Finding the biaxial strain in the (001) plane that gives WMo3O12 (Pm) a chosen band gap

We want to find the biaxial strain in the (001) plane at which WMo3O12 (Pm) has a band gap of 1.26 eV, give or take 0.01 eV. To get there we run rev-vdW-DF2 calculations in Quantum ESPRESSO 7.5. The list of possible settings is short: -1.5, -1, -0.5 and 0 %. Nothing outside that list can be run.

At 0 %, our first calculation comes out at 1.35 eV. Starting at the edge of the available settings gave a value above what we want. Nothing lies past that edge, so the search can only continue inward, with −0.5 %. That run gives 1.26 eV. That falls within the tolerance, so we are done.